This section searches for the biaxial strain in the (0001) plane at which Ga2O3 (R-3c) has a minimum direct gap of 2.84 eV, within 0.03 eV. The runs use PBE in Quantum ESPRESSO. Before these calculations, the crystal structures had been relaxed with PBEsol. Results are available for -2, -1, 0, +1 and +2 %, and nowhere in between.

A first calculation at 0 % yields 3.02 eV. One run cannot show the direction, and this one came out too high. The next run, at -2 %, gives 3.26 eV. That step moved away from the target. Going to the other side, the run at +2 % gives 2.58 eV. With the target somewhere between 0 % and +2 %, the next choice is +1 %, which gives 2.84 eV. Since this lies within the tolerance of the target, no further runs are needed.